Goal: a lattice parameter b of 4.3851 Å ± 0.0080 Å for Al2Ga3Sb4As (Imm2), by varying the share of Ga replaced by In. Calculations: PET-OMAD-S, UPET. The calculations can be run at 0, 33.3, 66.7, 83.3 and 100 % and at no other setting.

The first run, at 100 %, gives 4.4434 Å. With the extreme setting the value is too high, which leaves settings on one side only. 83.3 % comes next and gives 4.4096 Å. A straight line through the last two runs reaches the target near 71 %. The nearest available setting, 66.7 %, gives 4.3864 Å. The result is close enough to 4.3851 Å, so the search is complete after three runs.